At which pressure does the density of FeCo (CsCl type) come to 8.687 g/cm³? We accept results within 0.009 g/cm³. The calculations use PBEsol in VASP 6.6.1. Only the following settings are possible for the runs: 0, 1.5, 3 and 4.5 GPa.

At 4.5 GPa, the first run gives 8.870 g/cm³. The result was too high, so the setting had to change. From physics, pressure raises the density. This points to 3 GPa, which gave 8.811 g/cm³. A linear estimate from the last two runs gives about -0.2 GPa. The closest setting we have is 0 GPa. The run there gives 8.692 g/cm³. This is within the tolerance of the target, so the search ends.